Our task is to find, among 9 crystals that contain aluminium, a crystal with a density of 9.52 g/cm³, within 0.20 g/cm³. Each candidate gets its own PBEsol calculation in VASP 6.6.1.

For each candidate, the mean atomic mass is already known. Here it is:

```
candidate      structure  mean atomic mass (u)
Al2InBP4              Cm                    38
ZnAl2Se4          spinel                    62
Al4GaInN6             Cm                    31
KAlMo2O8           P-3m1                    32
Al8CoCuRh2Ru4       Cmmm                    59
LiAl2Cu2          P4/nmm                    38
Al2WMo3             P2/m                    88
Al2In2SbAs3         Amm2                    79
AlGa3Cu4O8          C2/m                    39
```

Earlier results for crystals that contain aluminium show that those with a higher mean atomic mass mostly have a higher density. We use that to pick which candidate to try.

We start with KAlMo2O8, and its density comes out at 3.40 g/cm³. Since we're below the target, we try Al2WMo3, with its higher mean atomic mass of 88 u. It gives 9.59 g/cm³. Here we find it: this is the crystal we are after.